Volume per atom of Ca2Ge (Pnma) as a function of biaxial strain in the (001) plane, and where it meets the target

At what biaxial strain in the (001) plane does the volume per atom of Ca2Ge (Pnma) come to 26.87 Å³, within 0.03 Å³? The runs below, done with PET-MAD-S 1.6+D3(BJ) in UPET 0.3.1, answer this. Keep in mind that we can run it at -1.5, -1, -0.5 and 0 %, and at no other setting.

At 0 %, the first calculation gave 27.05 Å³. The value so far is too high. Since stretching a crystal usually gives it more volume, the next setting belongs on the side that corrects this, so I tried −1 %, which gives 26.70 Å³.

Drawing a straight line through the last two results puts the target at roughly −0.51 %. The closest setting I could use was −0.5 %, and it gave 26.87 Å³. That meets the target within the tolerance, so there was no need to go further. In all, the search used three runs.